I looked for a crystal among 11 crystals that contain germanium with a density of states near the Fermi level of 0.495 states/eV per atom, within 0.020 states/eV per atom, calculating the density of states near the Fermi level for one candidate at a time with PBEsol in the unnamed code.

From earlier calculations, I have the following values of volume per atom for the candidates.

```
candidate    structure  volume per atom (Å³)
CoGe         CsCl type                 11.98
Zr2TaGe2        P4/mbm                 17.92
Hf2Co4Si3Ge       Amm2                 13.23
V6GeSn            Pm-3                 13.87
Ti2TaPd3Ge3       Amm2                 15.32
GePbTeO2          I4mm                 17.96
LaAl2Ge2         P-3m1                 22.01
V2GeC         P6_3/mmc                 11.53
Ga2Ge           I4/mcm                 18.86
Ti2Pt2Si3Ge         Pm                 15.15
Si2Ge3Pb          Imm2                 24.11
```

Earlier results for crystals that contain germanium show that those with a larger volume per atom mostly have a lower density of states near the Fermi level. I used this to guide the choice of the next candidate.

For the first candidate, GePbTeO2, the calculation gives 0.434 states/eV per atom.

To raise the result, I turned to Ti2TaPd3Ge3, which has a smaller volume per atom of 15.32 Å³. Its result is 0.504 states/eV per atom.

This crystal is therefore the one I was looking for.